# Search for the biaxial strain in the (10-10) plane at which ZnTe (wurtzite) reaches a set density

Using GPAW 26.7.0 with PBEsol, I determine at which biaxial strain in the (10-10) plane the density of ZnTe (wurtzite) is 5.80 g/cm³, to within 0.01 g/cm³. I can run the calculations only at the following settings: -2.4, -1.6, -0.8 and 0 %.

I start at 0 %. The result is 5.78 g/cm³.

So far the value is too low. It is known that stretching a crystal usually lowers its density. I therefore choose -0.8 % as the next setting and obtain 5.83 g/cm³.

The search ends without a match. Neighbouring settings -0.8 % and 0 % bracket the target of 5.80 g/cm³, yet both results stay outside the tolerance. I record 0 % as the closest, with 5.78 g/cm³, and note that linear interpolation puts the target at about -0.32 %.